Which crystal to pick among crystals that contain aluminium for a target band gap

This entry follows a search among 12 crystals that contain aluminium for a band gap of 3.5 eV, to within 0.1 eV. Each candidate was calculated in turn with G0W0@PBE in VASP 6.6.1. Be aware that the structures were not relaxed with the same method. The relaxation was done earlier with r2SCAN.

Below are the candidates with their mean atomic mass, a property known in advance.

<table>
<tr><th>candidate</th><th>mean atomic mass (u)</th></tr>
<tr><td>Al3InSbP3 (Pmm2)</td><td>51.3</td></tr>
<tr><td>TiAl3 (Cu3Au type)</td><td>32.2</td></tr>
<tr><td>Al5GaAs2P4 (Cm)</td><td>39.9</td></tr>
<tr><td>CaAlInTe2S2 (C2)</td><td>71.6</td></tr>
<tr><td>AlIn3As2P2 (Cmm2)</td><td>72.9</td></tr>
<tr><td>ScAl2GaO6 (P-3m1)</td><td>26.5</td></tr>
<tr><td>AlGa2InAs4 (Cm)</td><td>72.6</td></tr>
<tr><td>ScAl3N4 (Pm-3m)</td><td>22.7</td></tr>
<tr><td>AlBN2 (P-4m2)</td><td>16.5</td></tr>
<tr><td>AlInAs2 (P-4m2)</td><td>72.9</td></tr>
<tr><td>Al4SbP3 (Cm)</td><td>40.3</td></tr>
<tr><td>GaAlAs2 (R3m)</td><td>61.6</td></tr>
</table>

Earlier data on crystals that contain aluminium point the way here. Those with a higher mean atomic mass mostly show a smaller band gap. A first calculation for Al5GaAs2P4 yields a band gap of 2.3 eV. That is too low, so a crystal with a lower mean atomic mass comes next: ScAl3N4, with a mean atomic mass of 22.7 u. It gives 3.5 eV. The search is finished: this is the crystal that was sought, found after two runs.